## Finding the share of Cs replaced by Rb that gives Cs2LiInCl6 (R-3m) the wanted lattice parameter a

The aim was to find the share of Cs replaced by Rb at which Cs2LiInCl6 (R-3m) has a lattice parameter a of 7.2169 Å, to within 0.0080 Å, using r2SCAN calculations in VASP. The available runs are restricted to 0, 25, 50, 75 and 100 %, and intermediate settings were not computed.

Starting at 25 %, we obtain 7.2995 Å. As the result is too high and the direction is not yet known, a second run at 0 % followed, giving 7.3357 Å. A linear estimate from the last two runs points to about 82 %. We used 75 %, as near to this as possible, and found 7.2131 Å. The target is reached at 75 %, with a value of 7.2131 Å, after three runs.